This search asks at which thickness of a film with (110) faces the minimum direct gap of ZnS (zinc blende) reaches 3.16 eV, within 0.04 eV. PBE calculations in SIESTA answer it. Runs exist only at the following settings: 3.9, 7.7, 11.6 and 15.4 Å.

The search begins at 11.6 Å, which gives 2.50 eV. The value lies below the target. A single run cannot tell the direction, so we try 3.9 Å next and obtain 3.17 eV. This value falls within the tolerance of the target, so the search ends here after two runs.